The volume per atom of Fe2NiPdPt2 (Cm) depends on the strain along [100] under uniaxial stress. The setting at which it reaches 12.97 Å³, within 0.01 Å³, is located here by calculations with LDA in VASP. Only the settings 0, +1.2, +2.4 and +3.6 % are accessible to calculation.

Starting at +1.2 %, one obtains 12.86 Å³. The next run uses +2.4 % and gives 12.91 Å³. This setting was chosen because the value so far was too low, and stretching a crystal usually gives it more volume. Drawing a straight line through the two most recent results, one expects the target at roughly +3.8 %. At +3.6 %, the nearest setting to this, the value is 12.97 Å³. This value lies within the tolerance, so no further runs are needed.